## Finding the thickness of a film with (10-10) faces that gives InAs (wurtzite) a wanted electron affinity

At which thickness of a film with (10-10) faces does the electron affinity of InAs (wurtzite) reach 4.3 eV, within 0.1 eV? We answer this with PBEsol calculations in VASP. The choice is limited to 3.7, 7.4, 11.2 and 14.9 Å, the only settings at which runs can be made.

Start with 14.9 Å: the result is 4.5 eV.

The first result, taken at an end of the range, was too high. That leaves settings on one side only, so we go on with 11.2 Å, which yields 4.3 eV.

This is within the tolerance, so the search stops here.